Our target is a maximum zone-centre phonon frequency without LO shift of 397.2 cm⁻¹ for NaNbS2 (P6_3/mmc), within 2.0 cm⁻¹, and the setting to vary is the biaxial strain in the (10-10) plane. Each run is a PBE calculation in VASP. Any answer has to come from a short list, since runs are available at -3, -1.5, 0, +1.5 and +3 % and nowhere in between.

The first run, at 0 %, gives 405.1 cm⁻¹. So far the value is too high, and with a single run there is no telling which direction helps. At -1.5 %, the second run gives 412.9 cm⁻¹. If the last two results are joined by a straight line, the target lies at about +1.5 %. The nearest setting available, +1.5 %, gives 397.4 cm⁻¹. This falls within the tolerance of the target, and the search ends after three runs.